### Finding a crystal with a chosen volume per atom among crystals that contain thallium

Here we have 11 crystals that contain thallium, and we look for one with a volume per atom of 18.3 Å³, within 0.1 Å³. The volume per atom is calculated for one candidate at a time with LDA in the unnamed plane-wave code. Here is the mean atomic mass of each candidate, which is already known:

<table>
<tr><th>candidate</th><th>structure</th><th>mean atomic mass (u)</th></tr>
<tr><td>Al7Tl</td><td>R-3m</td><td>49</td></tr>
<tr><td>HfTl4SnF12</td><td>P-3m1</td><td>75</td></tr>
<tr><td>LiTlSO</td><td>P4/nmm</td><td>65</td></tr>
<tr><td>TiTlCuN2</td><td>P-4m2</td><td>69</td></tr>
<tr><td>TiTl4SnF12</td><td>P-3m1</td><td>67</td></tr>
<tr><td>TlCuSnN2</td><td>P-4m2</td><td>83</td></tr>
<tr><td>Tl4C3</td><td>R-3m</td><td>122</td></tr>
<tr><td>Tl5Bi3</td><td>I4/mcm</td><td>206</td></tr>
<tr><td>VTl4SnF12</td><td>P-3m1</td><td>68</td></tr>
<tr><td>Tl4GeSnF12</td><td>P-3m1</td><td>69</td></tr>
<tr><td>ZrTlCuN2</td><td>P-4m2</td><td>77</td></tr>
</table>

To choose well, we use what earlier results show for crystals that contain thallium, namely that a higher mean atomic mass mostly comes with a larger volume per atom.

For ZrTlCuN2, the first one we try, the volume per atom is 17.0 Å³.

Too low. So we look for a higher mean atomic mass and choose Tl4C3, at 122 u. Its result is 18.3 Å³.

This is the one we were after, with the target of 18.3 Å³ met, and the search ends after two runs.